### Tuning the c-axis lattice thermal conductivity at 300 K of Li2Se (antifluorite) by biaxial strain in the (111) plane

The aim was to find the biaxial strain in the (111) plane at which Li2Se (antifluorite) attained a c-axis lattice thermal conductivity at 300 K of 9.82 W/(m K) within 0.20 W/(m K). Calculations were performed with PBEsol in VASP. Only the settings -2, -1, +1 and +2 % were available for the calculations.

The search began at -2 %, which gave 12.63 W/(m K).

An extreme setting was used first, and its result was too high. This left settings on one side only. Of these, +1 % was calculated next, with a result of 9.85 W/(m K). This value fell within the tolerance, so the search was concluded after two runs.